A density of states near the Fermi level of 0.155 states/eV per atom, within 0.030 states/eV per atom, is the target for a search among 13 sheets that contain niobium. Each candidate is calculated in turn with rev-vdW-DF2 in VASP. Earlier calculations give the mean nearest-neighbour distance of every candidate, as listed in the following table.

| candidate | form | mean nearest-neighbour distance (Å) |
|---|---|---|
| NbCrSe2S2 | 2 layers | 2.43 |
| NbRhTe2Se2 | 2 layers | 2.59 |
| NbTeSe | 2 layers | 2.67 |
| NbMoSe4 | single layer | 2.56 |
| NbWTe4 | 2 layers | 2.75 |
| NbBiCl | single layer | 2.71 |
| NbS2 | parallel, S over S | 2.48 |
| Nb2PdS6 | 2 layers | 2.41 |
| NbW3SeS7 | 2 layers | 2.43 |
| NbSnS4 | 2 layers | 2.48 |
| Nb2PdSe3S3 | single layer | 2.45 |
| HfNbTe2Se2 | single layer | 2.70 |
| NbCrTe4 | single layer | 2.72 |

Among sheets that contain niobium, a larger mean nearest-neighbour distance has mostly gone with a higher density of states near the Fermi level in earlier results. The choice of candidate is guided by this.

A value of 0.443 states/eV per atom is calculated for the first candidate, NbSnS4. As the last value lies above the target, Nb2PdS6, with a smaller mean nearest-neighbour distance of 2.41 Å, follows. It yields 0.172 states/eV per atom. The target of 0.155 states/eV per atom is met, so this is the crystal that was looked for.